Setting biaxial strain in the (0001) plane to reach a chosen elastic constant C33 in GaBP2 (P3m1)

The aim is to find the biaxial strain in the (0001) plane at which GaBP2 (P3m1) attains an elastic constant C33 of 293 GPa (tolerance 2 GPa). Calculations with PBEsol in Quantum ESPRESSO 7.5 are used to answer this. The runs were restricted to -2, -1, 0, +1 and +2 %, and no other settings can be evaluated.

Starting at 0 %, the value obtained is 311 GPa. This is too high. As a single run does not show which direction to take, a second run is made at −1 %. It gives 321 GPa. The straight line through the previous two results meets the target at about +1.8 %. Taking the nearest available setting, +2 %, the value obtained is 292 GPa. This meets the target within the tolerance. The search concludes after three runs.